At which strain along [001] under uniaxial stress does the mean nearest-neighbour distance of TaSiSnC (Pmm2) come to 2.133 Å? We accept results within 0.001 Å. The calculations use PET-MAD-S 1.6 in UPET. Only the following settings are possible for the runs: -1.5, -1, -0.5 and 0 %.

We begin with a run at -0.5 %. It gives 2.139 Å.

The value so far is too high. We know that stretching a crystal usually moves its atoms apart. So the next run used -1 %. It gave 2.136 Å.

A linear estimate from the last two runs gives about -1.50 %. The closest setting we have is -1.5 %. The run there gives 2.133 Å.

This is within the tolerance, and the search is finished.